The question is simple: for which biaxial strain in its plane does the band gap of WTeS (single layer) come to 1.08 eV, within a margin of 0.02 eV? Calculations with PBEsol in FLEUR supply the answer. Each structure had first been relaxed with PBE, a separate method from that used for the calculations themselves. Only certain settings are open to the calculations here, namely -1, -0.5, 0, +0.5 and +1 %.

The first run, at -0.5 %, gives 1.27 eV.

This is above the target, but one run alone cannot say in which direction to move. A second run at -1 % gives 1.30 eV.

The last step went the wrong way, so the next run is at +0.5 %, on the other side. It gives 1.09 eV.

That meets the target: at +0.5 %, the result is 1.09 eV, close enough to 1.08 eV, after three runs.